# Data on AlGa2InSb4 (Pmm2): pressure and the resulting lattice parameter a

This section records a search for the pressure that brings the lattice parameter a of AlGa2InSb4 (Pmm2) to 4.2982 Å, with a tolerance of 0.0080 Å. All runs use r2SCAN in VASP. Calculations are available only at the following settings: 0, 2, 4 and 6 GPa.

At 4 GPa, the first run yields 4.3190 Å.
As the result to date is too high, and because pressure usually shortens the lattice parameters, the search moves to 6 GPa. This gives 4.2805 Å.
The search ends without a suitable setting. The target of 4.2982 Å lies between the results for the adjacent settings 4 GPa and 6 GPa, yet both fall outside the tolerance. The closer of the two is 6 GPa, with 4.2805 Å. A straight line between them reaches the target at roughly 5.1 GPa.